We seek the share of Si replaced by B at which Si9Ge (Cm) has a lattice parameter a of 12.79 Å, to within 0.02 Å. The lattice parameter a is calculated with PBEsol using the unnamed plane-wave code. Consider only 0, 3.7, 5.56 and 11.11 %, since runs at any other setting are not possible here.

The first run, at 5.56 %, gives 12.57 Å. The value is below the target, and a single point gives no direction. We therefore try 11.11 %, which gives 12.45 Å. The value moved away from the target, so we turn to 0 % on the other side. The result is 12.79 Å. The tolerance is satisfied, and the search is complete.